# Which share of Tl replaced by Mg gives YTl (CsCl type) the wanted longitudinal speed of sound

The question is at which share of Tl replaced by Mg the longitudinal speed of sound of YTl (CsCl type) reaches 4.527 km/s, within 0.070 km/s. I answered it with PBEsol calculations in VASP 6.6.1. We can only run the calculations at 0, 33.3, 66.7 and 100 %.

Run one, at 0 %: 3.152 km/s. With the first run at the limit of the range giving a value that was too low, every remaining setting lies on one side of it. Next in line was 33.3 %, which gave 3.643 km/s.

From a straight line through the last two points, the target falls at about 93 %. At 100 %, the nearest setting, the result is 4.504 km/s. This meets the target of 4.527 km/s within the tolerance, and the search stops after three runs.